The aim is to find, among 11 crystals of space group R3 that contain oxygen, one with a band gap of 2.28 eV within 0.10 eV. Candidates are calculated one at a time with PBEsol in SIESTA 5.4.2. Structural relaxation had been carried out earlier with PBE, not with the method of these calculations. The following table lists the mean atomic mass of each candidate, which is already known.

| candidate | mean atomic mass (u) |
|---|---|
| NaNb2HO6 | 31 |
| LiTa2AgO6 | 57 |
| LuScAl2O6 | 37 |
| Sc3GaO6 | 30 |
| NaTaAgSbO6 | 53 |
| HfZnCdGeO6 | 52 |
| Li2TaNbO6 | 38 |
| Mg2HfSiO6 | 35 |
| Al3Ga4InO12 | 33 |
| NaLiNbSbO6 | 34 |
| AlGaIn2O6 | 42 |

Within crystals of space group R3 that contain oxygen, earlier data show that crystals with a higher mean atomic mass mostly have a smaller band gap. This is used to direct the search.

Starting with Li2TaNbO6, the result is 3.38 eV. The value lies above the target. The next candidate has a higher mean atomic mass: HfZnCdGeO6, at 52 u, which gives 2.27 eV. This lies within the tolerance of the target, and the crystal is the one looked for. The search ends after two runs.